Sought is the crystal among 14 crystals of space group P31m with a band gap of 1.43 eV, within 0.08 eV. The band gap is calculated one candidate at a time with PBE in CP2K.

The mean atomic mass, already known for each candidate, is listed below.

| candidate | mean atomic mass (u) |
|---|---|
| GaIn5As3P3 | 80.13 |
| Y3Sc2Al6InN12 | 33.39 |
| PtBi2 | 204.35 |
| AlGa2In3As3P3 | 69.05 |
| In6SbAs2P3 | 87.79 |
| Al6Sb3As2P | 59.00 |
| Si2GePb3C6 | 68.54 |
| SiGe2Pb3C6 | 72.25 |
| HfTa2Si9C12 | 39.05 |
| Al3Ga2InN6 | 34.94 |
| Zr3HfNb2C3N3 | 59.67 |
| Cd6Te5Se | 115.95 |
| Al3Ga2InP6 | 43.42 |
| Zr3Hf2NbC3N3 | 66.80 |

In choosing among the candidates, use is made of the observation that, for crystals of space group P31m, a higher mean atomic mass mostly goes with a smaller band gap. Al3Ga2InP6 is calculated first, giving 1.55 eV. This is too high, so a crystal with a higher mean atomic mass is taken next: Zr3HfNb2C3N3, with 59.67 u. It gives 0.00 eV. Too low. A lower mean atomic mass is chosen next, that of Al6Sb3As2P (59.00 u), which yields 0.24 eV. The search is recorded as unsuccessful after three runs. The mean atomic mass of the wanted crystal should lie between 43.42 u and 59.00 u, as inferred from the results and the rule that guided the search. Among the untried candidates, none has a mean atomic mass in that range. Of the computed crystals, Al3Ga2InP6 came closest, at 1.55 eV.